# A target density sought within crystals of space group P3m1

This entry records the search for a crystal, among 11 crystals of space group P3m1, with a density of 6.421 g/cm³, within 0.100 g/cm³. The density is calculated with PBE in VASP, one candidate at a time.

For all candidates, the mean atomic mass is available in advance, as shown below.

```
candidate  mean atomic mass (u)
AlGa4BiN6                  49.9
Ga2InAs2N                  69.7
LaLu2ScO6                  63.0
NiCuSn3                    95.7
ScInO3                     41.6
MgCuO2                     30.0
LuY2ScO6                   49.4
CuAu2Sn                   144.0
Al3BAs4                    48.9
NbCrCN                     42.7
Zn2SnO3                    49.6
```

In earlier results for crystals of space group P3m1, those with a higher mean atomic mass have, for the most part, a higher density. The selection of candidates takes this into account. The search begins with ScInO3, for which the calculated density is 5.647 g/cm³. This lies below the target. With its higher mean atomic mass of 49.9 u, AlGa4BiN6 is calculated next and gives 6.449 g/cm³. The deviation from the target is within the tolerance, which identifies this crystal as the one sought.